The density of MgZnO2 (P-4m2) is to be brought to 4.203 g/cm³, within 0.008 g/cm³, by varying the biaxial strain in the (100) plane. Each run is a rigid-ion Morse calculation in LAMMPS 22 Jul 2025. Runs are possible only at the following settings: -2, -1, 0, +1 and +2 %.

A first run at -2 % yields 4.332 g/cm³. The result so far is too high. As stretching a crystal usually lowers its density, the search moves to 0 %, which yields 4.251 g/cm³. A linear estimate from the last two runs gives about +1.2 %. The next run uses the nearest setting, +1 %, and gives 4.207 g/cm³. The result is close enough to 4.203 g/cm³, and the search is complete after three runs.